Which of 8 crystals that contain indium has a formation energy of −0.2319 eV/atom, within 0.0500 eV/atom? To answer this, candidates are calculated one after another using LDA in CP2K 2026.2. Each candidate's mean atomic mass is known beforehand and is given in the table below.

```
candidate           mean atomic mass (u)
Na3InCo2O6 (C2/m)                     33
InBSbAs (Pmm2)                        81
Sc3In2N5 (R-3m)                       43
In2SnTe2Se2 (R3m)                    109
GaInTeSe (Pm)                         98
GaIn2AsP2 (I-4m2)                     73
Ga2In2Sb3P (P-42m)                    96
YSc2In2N5 (Imm2)                      48
```

The choice is guided by earlier results for crystals that contain indium, in which a higher mean atomic mass usually accompanies a higher formation energy. YSc2In2N5 is taken first, and its formation energy is −1.3476 eV/atom. With the value below the target, a candidate with a higher mean atomic mass is needed, and Ga2In2Sb3P (96 u) gives −0.1239 eV/atom. With the value above the target, a candidate with a lower mean atomic mass is needed, and InBSbAs (81 u) gives 0.3032 eV/atom. InBSbAs does not follow the expected trend: its result is further from the target. The mean atomic mass alone is therefore not a reliable guide, and the search carries on. Since the result is above the target, GaIn2AsP2 is chosen next for its lower mean atomic mass of 73 u. Its result is −0.2502 eV/atom. This is the crystal that was sought, and the search ends here.